Screening crystals with the zinc-blende structure that contain sulfur by Debye temperature

The question is which of 8 crystals with the zinc-blende structure that contain sulfur has a Debye temperature of 234.1 K, to within 10.0 K. We answer it with PBEsol calculations in VASP 6.6.1, one candidate at a time.

Earlier calculations provide the volume per atom for every candidate, as the following table shows.

| candidate | volume per atom (Å³) |
|---|---|
| HgS | 25.527 |
| ZnS | 19.236 |
| AuS | 21.525 |
| AgS | 21.742 |
| CdS | 24.810 |
| BeS | 14.175 |
| MgS | 22.542 |
| NiS | 15.312 |

Earlier results for crystals with the zinc-blende structure that contain sulfur show that those with a larger volume per atom mostly have a lower Debye temperature, and this trend guides the choice among the candidates. A first calculation for BeS gives 713.5 K. This is too high, so we turn to a crystal with a larger volume per atom: CdS, with 24.810 Å³, gives 220.5 K. Since the result is too low, the next candidate has a smaller volume per atom. For MgS (22.542 Å³), we obtain 352.5 K. Search terminated without result. From the results so far and the search rule, the sought crystal should have a volume per atom between 22.542 Å³ and 24.810 Å³. None of the untried candidates falls in this interval. Closest value obtained: 220.5 K, for CdS.